# Finding a crystal with a chosen ionisation energy among films that contain nitrogen

HSE06 calculations in VASP 6.6.1, one candidate at a time, are used to find which of 12 films that contain nitrogen has an ionisation energy of 6.13 eV to within 0.10 eV. The crystal structures had been relaxed with PBE before these calculations. Known band gaps of the candidates, from earlier calculations:

| candidate | crystal structure | film | band gap (eV) |
|---|---|---|---|
| ScGaN2(010) | Pmmn | 9.0 Å | 2.835 |
| LaYSc2In2N6(110) | – | 10 Å, La at the surface | 1.281 |
| Ge2N2O(010) | Cmc2_1 | 5.8 Å | 2.757 |
| AlN(110) | zinc blende | 7.8 Å | 3.488 |
| GeSnN2(010) | Ima2 | 11.7 Å | 1.260 |
| YSc2N3(010) | Immm | 7.0 Å | 1.246 |
| MgGeN2(11-20) | P3m1 | 4.9 Å | 1.925 |
| Lu2YSc3In3N9(010) | – | 7 Å, Lu at the surface | 2.258 |
| In2SbN(110) | – | 9 Å, N at the surface | 0.151 |
| YSc2InN4(110) | – | 10 Å, In at the surface | 1.009 |
| SiGeN2O(010) | Cm | 4.5 Å | 1.870 |
| Si2N2O(010) | Cmc2_1 | 8.3 Å | 4.325 |

Among films that contain nitrogen, a larger band gap has mostly gone with a higher ionisation energy in earlier results. The search uses this to pick candidates.

Si2N2O(010) is calculated first and gives 7.48 eV. Too high, so a crystal with a smaller band gap is next: ScGaN2(010) (band gap 2.835 eV). It gives 4.77 eV. Drawing a straight line through the last two results gives about 3.583 eV for the band gap. Of those left, AlN(110) (3.488 eV) is nearest: 6.33 eV. The search ended without a match. Based on the results so far and the search rule, the wanted crystal should have a band gap between 2.835 eV and 3.488 eV, but none of the untried candidates falls in that range. The closest result was that of AlN(110), at 6.33 eV.